# Selection of crystals that contain aluminium with a given longitudinal speed of sound

Among 10 crystals that contain aluminium, a crystal with a longitudinal speed of sound within 0.05 km/s of 5.64 km/s is sought. Each candidate is calculated in turn with PBEsol, using the unnamed plane-wave code. The mean nearest-neighbour distance of each candidate, known from earlier calculations, is listed below.

```
candidate	mean nearest-neighbour distance (Å)
Al3CuPt (P3m1)	2.4773
Mg2AlCuSe4 (I-42m)	2.4471
Al5AsN4 (I-4)	1.9565
Al4GaIr5 (P4/mmm)	2.5918
TaAlCoCu (P4mm)	2.5030
ZrTaAl2 (P4/mmm)	2.8712
ZnAlPSe (R3m)	2.3641
Y6Al2O (Fm-3m)	2.5589
Al3Pt5 (Cmmm)	2.5989
AlGa4Co5 (P4/mmm)	2.4538
```

The choice is guided by earlier results for crystals that contain aluminium, in which a larger mean nearest-neighbour distance mostly coincides with a lower longitudinal speed of sound.

We start with Al4GaIr5, which gives 5.15 km/s. The value is too low, so we turn to TaAlCoCu, whose mean nearest-neighbour distance is smaller at 2.5030 Å. Its result is 5.37 km/s. A linear estimate from the last two results places the target near a mean nearest-neighbour distance of 2.3940 Å. The closest remaining candidate is ZnAlPSe, at 2.3641 Å, with 5.64 km/s. The target of 5.64 km/s is met by ZnAlPSe, with 5.64 km/s. The search took three runs.